Question: at which biaxial strain in the (100) plane does the mean nearest-neighbour distance of NiPt2IrSi4 (Pm) reach 2.388 Å, within 0.001 Å? Answered by calculations with MACE-MPA-0 in MACE 0.3.16. The admissible settings are -0.75, 0, +0.75 and +1.5 %, and no others.

Starting at 0 %: 2.395 Å.

The value so far is too high. Since stretching a crystal usually moves its atoms apart, the next setting is -0.75 %, on the side this indicates. It gives 2.388 Å.

This is close enough to the target, and the search ends here after two runs.